Searching crystals of space group C2/m for a chosen band gap

The task is to find which of 10 crystals of space group C2/m comes to a band gap of 1.770 eV, allowing 0.070 eV. The candidates are calculated with HSE06+D3 in VASP, one at a time. From previous calculations, the mean nearest-neighbour distance is known for all of the candidates. These values are collected in the table.

```
candidate    mean nearest-neighbour distance (Å)
Bi6Te3Se4S2                                2.859
Ga2Se5                                     2.416
AsCl5                                      2.193
Al2Te5                                     2.653
H4C9N2O                                    1.199
AlSbCl6                                    2.206
C11F7                                      1.325
SbSe2                                      2.504
BiS2                                       2.408
As2Se3                                     2.456
```

Earlier results for crystals of space group C2/m show that those with a larger mean nearest-neighbour distance mostly have a lower value of the band gap. This was used to guide the choice of candidates.

The first calculation is for AsCl5 and gives 2.304 eV. Since the result is above the target, a crystal with a larger mean nearest-neighbour distance is chosen next. This is As2Se3, whose mean nearest-neighbour distance is 2.456 Å, and it gives 1.039 eV. A linear estimate points to a mean nearest-neighbour distance of about 2.304 Å. Among the remaining crystals, AlSbCl6 is closest (2.206 Å). For it, 4.558 eV is found. A straight line through the two latest results points to a mean nearest-neighbour distance near 2.404 Å. The remaining candidate closest to this is BiS2 (2.408 Å). The calculation yields 1.778 eV. This is within the tolerance of the target, so this crystal is the one that was looked for.